# Which of the crystals of space group P-43m that contain tellurium has the wanted elastic constant C11?

Which of these 11 crystals of space group P-43m that contain tellurium has an elastic constant C11 of 40.24 GPa, within 2.00 GPa? To answer that, the candidates were calculated one at a time with PET-OMAD-S in UPET. From earlier calculations, the mean nearest-neighbour distance of each candidate is already known:

| candidate | mean nearest-neighbour distance (Å) |
|---|---|
| Mg4TeSe3 | 2.61 |
| BaLi3GaTe4 | 2.80 |
| Cs4SnTe4 | 3.19 |
| Zn4TeSe3 | 2.48 |
| Li2Zn3Te4 | 2.66 |
| Li3NbTe4 | 2.67 |
| SrLi3GaTe4 | 2.76 |
| CaLi3GaTe4 | 2.73 |
| TaCu3Te4 | 2.59 |
| Cd4TeSe3 | 2.66 |
| Li3GaPbTe4 | 2.77 |

Earlier results for crystals of space group P-43m that contain tellurium show that those with a larger mean nearest-neighbour distance mostly have a lower elastic constant C11. That gives a sensible way to choose which candidate to try.

The first candidate is SrLi3GaTe4, and its elastic constant C11 comes out at 46.32 GPa. That is too high, so the next candidate should have a larger mean nearest-neighbour distance: Li3GaPbTe4, with a mean nearest-neighbour distance of 2.77 Å. It gives 42.47 GPa. Too high, so the next choice is a crystal whose mean nearest-neighbour distance is larger. That is BaLi3GaTe4, at 2.80 Å, and it comes out at 41.32 GPa. This is close enough to the target of 40.24 GPa, so the search ends here, after three runs.